At which share of S replaced by Se does the density of S (Pm-3m) reach 4.1 g/cm³ within 0.1 g/cm³? Determined by calculations with LDA in GPAW 26.7.0. Runs are possible only at 0, 25, 50, 75 and 100 %.

First run at 0 % gives 3.3 g/cm³.

With the value from the extreme setting too low, the search moves inward to 50 %, which gives 4.9 g/cm³.

A straight line through the last two runs reaches the target at about 25 %. The nearest available setting, 25 %, gives 4.2 g/cm³.

The search is complete after three runs, as this result lies within tolerance.